# Finding a crystal with a given effective hole mass among crystals of four elements

The aim is to identify, among 13 crystals of four elements, one with an effective hole mass of 0.554 mₑ (within 0.030 mₑ), calculating candidates one after another with r2SCAN+rVV10 in VASP 6.6.1. Prior to computing the properties, each structure was relaxed with PBE.

Earlier calculations provide the minimum direct gap of each candidate, as given in the table below.

| candidate | minimum direct gap (eV) |
|---|---|
| LuAl2GaS6 (R3) | 2.27 |
| ZrHfSnO6 (P3m1) | 3.50 |
| Al3GaSb2As2 (Fmm2) | 0.83 |
| MgCd2Te2Se (P3m1) | 0.92 |
| Y6ScInN8 (C2/m) | 1.11 |
| AlGaInN3 (Cm) | 1.53 |
| AlGaInP3 (P3m1) | 1.36 |
| Zr2Rh2BiSb (R3m) | 1.57 |
| LaYAl2O6 (P4/mmm) | 3.75 |
| SrLuCuS3 (Cmcm) | 1.74 |
| YScAl2O6 (P4/mmm) | 2.44 |
| SnPb4SeS4 (I4mm) | 0.49 |
| SiGeSn2O8 (Pm) | 1.80 |

Earlier results for crystals of four elements show that those with a larger minimum direct gap mostly have a larger effective hole mass. This trend guided the choice of candidates. The first candidate is AlGaInP3, with a calculated effective hole mass of 0.274 mₑ. Since the value falls short, a candidate with a larger minimum direct gap comes next. That is LuAl2GaS6 (2.27 eV), which gives 0.970 mₑ. A straight line through the last two results puts the target at a minimum direct gap of about 1.73 eV. Of the remaining candidates, SrLuCuS3 comes nearest (1.74 eV) and gives 0.678 mₑ. From a straight line through the two most recent results, the target corresponds to a minimum direct gap of roughly 1.51 eV. The nearest remaining candidate, AlGaInN3 (1.53 eV), gives 0.538 mₑ. Hence this crystal is the one being looked for, and no further candidates need to be examined.